**Finding the strain along [001] under uniaxial stress at which Sr2TiNbO6 (P4/mmm) reaches a set transverse strain**

I want the strain along [001] under uniaxial stress that brings the transverse strain of Sr2TiNbO6 (P4/mmm) to -0.179 %, within 0.030 %, and I find it through PBE calculations in VASP. Runs are possible at -1.6, -0.8, +0.8 and +1.6 %, and at no settings outside this list.

I start at -1.6 %, which gives 0.342 %.

The value so far is too high. Since a crystal that is stretched in one direction usually shrinks across it, I moved to +0.8 %, which gave -0.165 %.

That is within the tolerance, so the search stops here.